At which pressure does the bulk modulus of RuSe2 (Pa-3) come to 167.6 GPa, within 2.0 GPa? PET-OMAD-S calculations in UPET were used to find out. Runs were restricted to 0, 1.5, 3, 4.5 and 6 GPa.

Run one was done at 0 GPa and gave 144.0 GPa. The initial setting was at one end of the range, and the result was too low. All remaining candidates lay on one side of it. The next run used 1.5 GPa and gave 153.0 GPa. A linear estimate from the last two results put the target at about 3.9 GPa. The run was made at 4.5 GPa, the closest setting, and gave 168.4 GPa. The result met the target of 167.6 GPa within the tolerance, so no further runs were made.

The runs described above are listed below in the order in which they were carried out.

```
pressure (GPa)	bulk modulus (GPa)
0	144.0
1.5	153.0
4.5	168.4
```